## Choice of the biaxial strain in the (001) plane for a given in-plane stress of CoNi3Si3Ge (Pm)

At which biaxial strain in the (001) plane does the in-plane stress of CoNi3Si3Ge (Pm) reach -4.028 GPa, within 0.800 GPa? We answer this with LDA calculations in VASP. The choice of setting is limited to -2.4, -1.2, +1.2 and +2.4 %.

The search begins at +2.4 %, which gives 6.934 GPa. So far the value is too high. We know that more stretching needs more tensile stress. The search therefore moves to +1.2 % and obtains 3.663 GPa. A linear estimate from the last two runs puts the target near -1.6 %. We run at -1.2 %, the closest setting, and get -4.021 GPa. At -1.2 %, the result of -4.021 GPa lies within tolerance of the target. The search ends here.